Choosing the pressure at which MgF2 (rutile) attains a required minimum direct gap

We want the pressure at which MgF2 (rutile) has a minimum direct gap of 9.85 eV, within 0.03 eV. To find it, runs are made with HSE06 in VASP. Before these calculations, the structures were relaxed with r2SCAN. Only the settings 0, 2.5, 5 and 10 GPa are available for calculation.

The search starts at 0 GPa. The result there is 9.52 eV. With the first run already at an end of the range and its value too low, there was just one direction left to go. Moving that way to 2.5 GPa gave 9.68 eV. A linear estimate from the last two runs puts the target at roughly 5.2 GPa. We therefore run at 5 GPa, the closest available setting, and obtain 9.83 eV. The value lies inside the tolerance, so the search finishes with three runs.